Required pressure for a given lattice parameter a of Al2InF9 (P4/mmm)

I need the pressure at which Al2InF9 (P4/mmm) has a lattice parameter a of 3.821 Å, with a tolerance of 0.003 Å. To find it I ran PBEsol calculations in Quantum ESPRESSO at several settings. I can run the calculation at 0, 1.5, 3 and 6 GPa and at no other setting.

My first setting was 0 GPa, which gives 3.846 Å. Status: the value is too high. From physics, pressure usually shortens the lattice parameters. I therefore ran 3 GPa next, which returned 3.814 Å. Since the target falls between the values at 0 GPa and 3 GPa, I chose 1.5 GPa, which lies between them, and got 3.830 Å. I found no setting that works. 1.5 GPa and 3 GPa are adjacent settings whose results bracket 3.821 Å, yet both miss it by more than the tolerance. The nearer one is 3 GPa, at 3.814 Å. Linear interpolation puts the target at roughly 2.3 GPa.